Finding the pressure at which KAlTeS (Pmm2) reaches a target lattice parameter a

Using UPET 0.3.1 with PET-OMat-S, we search for the pressure that gives KAlTeS (Pmm2) a lattice parameter a of 3.74 Å, accepting any result within 0.01 Å of this value. The setup permits computations at 0, 1.5, 3 and 4.5 GPa, and no further settings are included in the series.

The search opens with a run at 0 GPa, which gives 3.91 Å. As the current result is too high and pressure usually shortens the lattice parameters, the search continues on the side this indicates, with 1.5 GPa. That run gives 3.85 Å. A linear estimate based on the two latest runs puts the target near 4.2 GPa. Running at 4.5 GPa, the nearest available setting, we obtain 3.74 Å. With this value inside the tolerance, the search is complete after three runs.